# The band gap of crystals that contain lithium and the search for a wanted value

Among 15 crystals that contain lithium, the task is to identify a crystal whose band gap equals 2.2 eV within 0.2 eV. Each candidate in turn is calculated with PBEsol in FLEUR. Structural relaxation had been carried out with r2SCAN before the properties were calculated.

The table below lists the candidates together with their mean atomic mass, which is already known.

| candidate | structure | mean atomic mass (u) |
|---|---|---|
| Li2SnN2 | P-3m1 | 32.1 |
| Li2CuSb | Heusler | 49.8 |
| LiHg | CsCl type | 103.8 |
| Li2MnN2 | P-3m1 | 19.4 |
| Li9Sb2As | Immm | 31.7 |
| LiAlO2 | P4_12_12 | 16.5 |
| LiGaC | half-Heusler | 29.6 |
| CsLi2Sb | Heusler | 67.1 |
| LiIn3 | Cu3Au type | 87.8 |
| Li3Fe3PdO8 | R-3m | 28.2 |
| Li2NbBiO6 | Fm-3m | 41.2 |
| LiIn | Fd-3m | 60.9 |
| Cs2LiInCl6 | R-3m | 60.0 |
| LiF | zinc blende | 13.0 |
| LiAu5 | F-43m | 165.3 |

Earlier results for crystals that contain lithium indicate that a higher mean atomic mass mostly goes together with a smaller band gap. The choice of candidates was based on this.

Starting with LiAu5, the calculated band gap is 0.0 eV.

Since the result lies below the target, the next candidate should have a lower mean atomic mass. This is LiHg, with 103.8 u, and its calculation gives 0.0 eV.

The value falls short of the target, and the search therefore moves to a lower mean atomic mass. For CsLi2Sb, with a mean atomic mass of 67.1 u, the result is 0.7 eV.

With the result too low, Li2NbBiO6 is chosen next for its lower mean atomic mass of 41.2 u. It gives 1.0 eV.

As this is below the target, the next candidate is LiAlO2, whose mean atomic mass of 16.5 u is lower. Its calculation yields 4.7 eV.

A linear estimate from the two most recent results places the target near a mean atomic mass of 33.2 u. Among the crystals left, Li2SnN2, with 32.1 u, is closest and yields 2.1 eV.

Since this lies within the tolerance, the crystal in question is the one sought, and the search stops after six runs.